The question addressed was at what share of Co replaced by Pt the lattice parameter a of Ti3Co3Si2Ge (P-62m) would be 6.32 Å, with a tolerance of 0.02 Å. It was answered by a series of PBE calculations in CP2K. Runs were possible only at the following settings: 0, 33.3, 66.7 and 100 %.

At 0 %, the initial calculation yielded 6.06 Å.

Since the first run already lay at an end of the range and fell below the target, the remaining choices lay on a single side. The search moved to 33.3 %, where the result was 6.21 Å.

The last two results, joined by a straight line, pointed to roughly 58 %. Since 66.7 % was the nearest available setting, the run was made there, giving 6.31 Å.

The value was within the tolerance, so the search concluded after three runs.